**Selecting from crystals that contain lanthanum by volume per atom**

Which of 10 crystals that contain lanthanum has a volume per atom of 16.29 Å³, within 0.80 Å³? We compute the volume per atom one candidate at a time with PET-OMAD-S in UPET. Each candidate with its known mean atomic mass:

```
candidate            mean atomic mass (u)
RbLaAsCl (R3m)                       83.7
La3Ga2TlPb3 (P3)                    153.6
LaSc2BO6 (R32)                       33.6
LaPd3 (Cu3Au type)                  114.5
LaAg2 (cubic Laves)                 118.2
LaScAl2O6 (P-3m1)                    33.4
LaTlAsCl (R3m)                      113.4
LaCN2Cl (P2_1/m)                     42.9
LaRu2As2 (I4/mmm)                    98.2
La3Sn (Cu3Au type)                  133.9
```

Among crystals that contain lanthanum, a higher mean atomic mass has mostly gone with a larger volume per atom in earlier results. The choice follows this. The first candidate is LaTlAsCl, with a volume per atom of 31.01 Å³. Too high. Next is LaScAl2O6, with the lower mean atomic mass of 33.4 u, giving 11.77 Å³. A straight line through the last two results puts the target at a mean atomic mass of about 52.2 u. Closest among those left is LaCN2Cl (42.9 u), which gives 15.98 Å³. That matches 16.29 Å³ within tolerance, and this crystal is the one looked for, found after three runs.